So, for BiSI (Pnma), we're looking for the share of S replaced by Se where the formation energy comes out at -0.5728 eV/atom, within 0.0010 eV/atom. Each run is an r2SCAN calculation in GPAW. Here the choice is fixed in advance: a run is possible at 0, 25, 50, 75 and 100 % and at no other setting.

At 50 %, the first calculation comes out at -0.5708 eV/atom. Too high, then. With a single point there's no telling which direction helps, so we try 75 % and get -0.5691 eV/atom.

If the change were linear, the target would be at about 21 %. Nearest to that is 25 %, and the run there gives -0.5762 eV/atom. Neither 25 % nor 50 % gets within the tolerance, even though -0.5728 eV/atom lies between their results and they are neighbouring settings. So no setting fits. 50 % is the nearer one at -0.5708 eV/atom, and a straight-line estimate gives about 41 %.